### Finding a crystal with a given effective hole mass among crystals of four elements

Aim of this series: pick out, from 12 crystals of four elements, a crystal with an effective hole mass of 1.3 mₑ within 0.1 mₑ, calculating one candidate at a time with LDA in CP2K 2026.2. The crystal structures had been relaxed with PBE before these calculations. Known from previous calculations, the minimum direct gap of the candidates was as follows.

```
candidate          minimum direct gap (eV)
Na2AgBi3S6 (C2/m)                      1.2
Ge2Sn2Te3S (Cm)                        0.5
ScAl2InN4 (P3m1)                       1.6
Al2GaIn4P7 (R3m)                       0.5
ScAlBi2O6 (R3)                         3.2
NaAlAsI (Fmmm)                         1.1
Ca2ZnCdO4 (Pm)                         1.5
ScGa2InO6 (P-3m1)                      2.0
LaSc2AlO6 (R3)                         4.1
Al3InB2N6 (P3m1)                       1.1
Sc2GaInO6 (R3)                         2.9
MgSnBi2O6 (Cm)                         2.8
```

Previous results for crystals of four elements had shown that the effective hole mass was mostly larger where the minimum direct gap was larger. This was used to pick candidates.

The first crystal calculated was ScGa2InO6, with a result of 2.1 mₑ. Result too high. Moved to a smaller minimum direct gap with Al3InB2N6 (1.1 eV): 0.7 mₑ. A linear estimate gave a minimum direct gap of about 1.5 eV for the target. Among the remaining crystals, Ca2ZnCdO4 (1.5 eV) came nearest. It gave 1.3 mₑ. Its result lay within the tolerance, so this was the crystal looked for. The search ended after three runs.